Search for a given elastic constant C12 in crystals of space group P3m1

Aim: among 10 crystals of space group P3m1, find one with an elastic constant C12 of 157 GPa, within 5 GPa. Candidates are calculated one by one with PBEsol in the unnamed code.

Earlier calculations already provide the formation energies of the candidates, shown here:

```
candidate	formation energy (eV/atom)
Al2Ga4Sb3P3	-0.175
In2CuAg	0.146
HfNbWC3	-0.530
ZrNb2VN4	-1.371
Al6AsP5	-0.551
Nb3VCN3	-1.040
Ti3TaAl2N2	-1.171
Al5GaN6	-1.322
HfTaNbC3	-0.799
AlB2SbP2	0.007
```

The choice is guided by earlier results for crystals of space group P3m1: a higher formation energy has mostly come with a lower elastic constant C12.

The search starts with ZrNb2VN4, which gives 189 GPa.

The result is too high. Next comes Nb3VCN3, whose formation energy is higher (−1.040 eV/atom). It gives 219 GPa.

Nb3VCN3 breaks the rule of thumb and moves away from the target. Since formation energy is not all that counts, the search goes on. To come down, the next choice is HfNbWC3, whose formation energy of −0.530 eV/atom is higher. It gives 155 GPa.

HfNbWC3 gives 155 GPa and meets the target, after three runs.